**Which of the crystals of four elements has the density of states near the Fermi level we want**

Which of 11 crystals of four elements has a density of states near the Fermi level of 0.168 states/eV per atom, to within 0.010 states/eV per atom? To find out, the density of states near the Fermi level is calculated for one candidate at a time with LDA+U in GPAW. Before any of these values were calculated, the structures were relaxed using PBE.

The mean atomic mass of each candidate is already known, and is listed below.

| candidate | structure | mean atomic mass (u) |
|---|---|---|
| TaFePb2Se6 | Fm-3m | 112.50 |
| Mn2SbAsO6 | R3m | 40.26 |
| Sr2VAlO6 | P4/mmm | 34.92 |
| LaCoSeO2 | Pmm2 | 61.76 |
| Sr2LuVO6 | P4/mmm | 49.71 |
| Sr2ScVO6 | P4/mmm | 36.71 |
| FeRuSb2O6 | R3 | 49.64 |
| LaLu2TiO6 | P3m1 | 63.27 |
| Sr2VGaO6 | P4/mmm | 39.19 |
| LaCoSO2 | Pmm2 | 52.38 |
| Sr2VInO6 | P4/mmm | 43.70 |

Looking at earlier results for crystals of four elements, a higher mean atomic mass generally comes with a higher density of states near the Fermi level. This trend, limited to crystals of four elements, shapes the search.

The first candidate is LaLu2TiO6, with a density of states near the Fermi level of 0.231 states/eV per atom. To bring the value down, the next choice has a lower mean atomic mass: LaCoSO2, at 52.38 u, giving 0.269 states/eV per atom. The result for LaCoSO2 is further from the target than before, against the rule of thumb, which means the mean atomic mass does not tell the whole story. The search goes on regardless. Since the value is above the target, a crystal with a lower mean atomic mass comes next. Sr2VGaO6, whose mean atomic mass is 39.19 u, yields 0.077 states/eV per atom. From the last two results, the linear estimate is a mean atomic mass of about 45.44 u. Sr2VInO6 comes nearest among those not yet tried, with 43.70 u, and gives 0.079 states/eV per atom. To bring the value up, the next choice has a higher mean atomic mass: Sr2LuVO6, at 49.71 u, giving 0.167 states/eV per atom. With that result, the search has found its crystal, after five runs.